The question is which of 12 crystals that contain gallium has an effective electron mass within 0.010 mₑ of 0.137 mₑ. Calculations with LDA in SIESTA 5.4.2 are made for one candidate after another.

The candidates are listed below together with their band gap. Each value is taken from earlier calculations.

| candidate | structure | band gap (eV) |
|---|---|---|
| AlGa2As2P | I-4m2 | 1.404 |
| Ga4InAsP4 | R3m | 0.850 |
| Mg2Al3GaO8 | R-3m | 4.570 |
| NbGaO4 | C2/m | 3.485 |
| GaInS2 | P3m1 | 0.977 |
| Al2Ga2SbP3 | Pm | 0.564 |
| GaAlSb2 | Cm | 0.482 |
| ZnGaInSe4 | I-4 | 1.080 |
| BeAlGaO4 | P2_1/m | 3.626 |
| Ga3InSe3S | P3m1 | 0.628 |
| Al2Ga2InP5 | Imm2 | 1.330 |
| Al2Ga2In4Se5S3 | Pm | 0.802 |

Among crystals that contain gallium, a larger band gap mostly goes with a larger effective electron mass, as earlier results show. The search uses this to choose the next candidate.

Beginning with Ga3InSe3S, the calculated effective electron mass is 0.100 mₑ. A result that is too low calls for a larger band gap. The candidate Al2Ga2In4Se5S3 has 0.802 eV. It yields 0.122 mₑ. Since the result is too low, Ga4InAsP4 is chosen next for its larger band gap of 0.850 eV. It yields 0.114 mₑ. The result for Ga4InAsP4 runs against the expected trend. Thus the band gap is not the only factor. Being below the target, this calls for a candidate with a larger band gap. GaInS2, at 0.977 eV, gives 0.142 mₑ. The result meets the target of 0.137 mₑ within the tolerance. This crystal is the one sought, and the search ends after four runs.